Finding the pressure that gives La2SO2 (P-3m1) a chosen change in volume per atom

Problem: find the pressure for which the calculated change in volume per atom of La2SO2 (P-3m1) lies within 0.20 % of -3.31 %. Method: PBEsol, in Quantum ESPRESSO. Only the following settings are available for runs: 2, 4, 6 and 8 GPa.

A first calculation at 8 GPa yields -6.23 %. An initial calculation at the limit of the range gave a value below the target. Only settings in one direction are therefore left, and 6 GPa follows with -4.85 %.

From a straight line through the last two points we estimate 3.8 GPa. The closest setting available is 4 GPa, giving -3.38 %. The value falls within the tolerance, so no further runs are needed. In all, the search took three runs.